A search of crystals of space group Amm2 that contain carbon for a prescribed mean nearest-neighbour distance

Calculations with PBE in SIESTA are used to find, among 10 crystals of space group Amm2 that contain carbon, one with a mean nearest-neighbour distance of 1.90 Å within 0.02 Å. Each calculation treats a single candidate. For all candidates the mean atomic mass is available in advance. It is listed below.

<table>
<tr><th>candidate</th><th>mean atomic mass (u)</th></tr>
<tr><td>YCoC2</td><td>43</td></tr>
<tr><td>RbP3C5</td><td>26</td></tr>
<tr><td>RbIn3C5</td><td>54</td></tr>
<tr><td>Hf3Nb5C5N3</td><td>69</td></tr>
<tr><td>Si2Ge3Sn2C</td><td>65</td></tr>
<tr><td>YNiC2</td><td>43</td></tr>
<tr><td>TaNb4C4N</td><td>61</td></tr>
<tr><td>LaYRe4Si2C2</td><td>105</td></tr>
<tr><td>RbAl3C5</td><td>25</td></tr>
<tr><td>YIrC2</td><td>76</td></tr>
</table>

For crystals of space group Amm2 that contain carbon, previous calculations indicate that the mean nearest-neighbour distance is mostly larger where the mean atomic mass is higher. The candidates are selected on this basis.

1. The first calculation, for TaNb4C4N, yields a mean nearest-neighbour distance of 2.26 Å.
2. This is too high, so a crystal with a lower mean atomic mass is taken next: RbAl3C5, with a mean atomic mass of 25 u. It gives 1.81 Å.
3. A straight line through the last two results places the target at a mean atomic mass of about 32 u. Of the remaining candidates, RbP3C5 comes nearest (26 u), and it gives 1.77 Å.
4. Contrary to expectation, the calculation for RbP3C5 moves the result away from the target. The mean atomic mass is therefore not decisive by itself. The search is continued. Being below the target, the result points to a crystal with a higher mean atomic mass. For YCoC2, with 43 u, the calculation gives 1.84 Å.
5. A linear estimate from the last two results puts the target near a mean atomic mass of 58 u. The closest remaining candidate is RbIn3C5, with 54 u, which yields 1.90 Å.

The crystal sought has thereby been found, after five runs in total.